CdTe (wurtzite): reaching a target band gap by varying the thickness of a film with (10-10) faces

Target: a band gap of 1.558 eV for CdTe (wurtzite), within 0.030 eV. The thickness of a film with (10-10) faces is varied. Runs use r2SCAN in GPAW 26.7.0. Runs are available only at 4, 7.9, 11.9 and 15.9 Å.

Run 1 at 11.9 Å gives 1.650 eV. That is too high. One run does not show which way to go. A second run is made at 4 Å. It gives 2.135 eV. That step went the wrong way. The next run is at 15.9 Å instead. It gives 1.546 eV. This meets the target. At 15.9 Å the value is 1.546 eV. The search took three runs.